## Target lattice parameter c for Ba2ZrTiO6 (P4/mmm): search over the pressure

For Ba2ZrTiO6 (P4/mmm), the pressure is to be found at which the lattice parameter c comes to 8.0824 Å, with a tolerance of 0.0100 Å. The runs are done with PBEsol in VASP. Runs can be performed at the following settings only: 0, 4, 8, 12 and 16 GPa.

A first run at 0 GPa gives 8.1408 Å. Because pressure usually shortens the lattice parameters, a value that is too high indicates on which side the next setting should lie. The setting 4 GPa was taken and yielded 8.0805 Å. The result lies close enough to the target, and no further runs are needed. In total, two runs were made. Interpolation between the runs places exactly 8.0824 Å at about 3.87 GPa.